## Fermi velocity screening of crystals that contain iridium against a target value

This section searches 9 crystals that contain iridium for one with a Fermi velocity of 3.76 ×10⁵ m/s within 0.09 ×10⁵ m/s. Each candidate's Fermi velocity is calculated in turn with vdW-DF-C09, using SIESTA.

For each candidate, the mean atomic mass is available in advance, as follows.

```
candidate   structure  mean atomic mass (u)
CuIr             Cmmm                 127.9
Co2NiIr          Pmm2                  92.2
TaIr3      Cu3Au type                 189.4
AlIr        CsCl type                 109.6
Cu2Ir       CdI2 type                 106.4
PtIr             R-3m                 193.7
ScIr3      Cu3Au type                 155.4
InCuAgIr         Pmmm                 119.6
VIr3       Cu3Au type                 156.9
```

For crystals that contain iridium, previous results indicate that the Fermi velocity is mostly higher where the mean atomic mass is higher, and the search makes use of this.

The first candidate is VIr3, whose Fermi velocity comes out at 4.79 ×10⁵ m/s. With the value above the target, a candidate with a lower mean atomic mass is needed, and CuIr (127.9 u) gives 3.81 ×10⁵ m/s. That matches the target of 3.76 ×10⁵ m/s to within tolerance, so this crystal is the one sought, found after two runs.